## Finding the biaxial strain in the (001) plane at which InPd (CsCl type) has a desired mean nearest-neighbour distance

The aim was to find the biaxial strain in the (001) plane at which InPd (CsCl type) attained a mean nearest-neighbour distance of 2.843 Å within 0.001 Å. Calculations were performed with PET-MAD-S 1.6 in UPET 0.3.1. Only the settings 0, +1, +2 and +3 % were available for the calculations.

The search began at +3 %, which gave 2.849 Å.

The value obtained so far was too high. Since stretching a crystal usually moves its atoms apart, the search moved to +2 %, which gave 2.843 Å. With this value within the tolerance, the search ended.